# A search among crystals of space group P6/mmm for a given density

To find a crystal among 12 crystals of space group P6/mmm whose density equals 4.690 g/cm³ within 0.200 g/cm³, we calculated the density candidate by candidate using SevenNet-l3i5 in SevenNet. Each candidate's mean atomic mass was known beforehand and is given in the table below.

| candidate | mean atomic mass (u) |
|---|---|
| Ni3Sn2Sb | 89.2 |
| KAs4IO6 | 46.8 |
| CrB2 | 24.5 |
| AuBi2 | 205.0 |
| YNi4B | 55.7 |
| MnB2 | 25.5 |
| HfCo6Ge6 | 74.5 |
| MgCo6Ge6 | 62.6 |
| KAs4ClO6 | 39.2 |
| ZrCo6Ge6 | 67.7 |
| WSe3 | 105.2 |
| TiCo6Ge6 | 64.4 |

The choice of candidates was guided by earlier results for crystals of space group P6/mmm, in which a higher mean atomic mass mostly goes together with a higher density.

The search started with KAs4IO6, whose density comes out as 3.882 g/cm³. The value falls short of the target, and we therefore selected TiCo6Ge6, whose mean atomic mass of 64.4 u is higher. Its calculation gives 8.228 g/cm³. A straight line through the last two results puts the target at a mean atomic mass of about 50.1 u. Of those left, YNi4B comes nearest (55.7 u), and it gives 7.445 g/cm³. With the aim of reaching 4.690 g/cm³, the search was guided by a rule that, together with the values computed so far, narrows the mean atomic mass of the wanted crystal to between 46.8 u and 55.7 u. Since no candidate left untried has a mean atomic mass in this window, the search stops at this point. In three runs, the nearest value was 3.882 g/cm³, found for KAs4IO6.